We look for the pressure at which H2C5S2N2 (P2_1/c) has a lattice parameter a of 5.6141 Å, within 0.0200 Å, and run r2SCAN+D3(BJ) calculations in the unnamed code to find it. Only 0, 2, 4 and 6 GPa are available as settings for the runs.

We start at 0 GPa and get 5.8197 Å. With the value too high, we turn to 2 GPa, because pressure usually shortens the lattice parameters. This run gives 5.6017 Å.

This lies within the tolerance, so the search stops here after two runs. Between the runs, an interpolation puts exactly 5.6141 Å at about 1.89 GPa.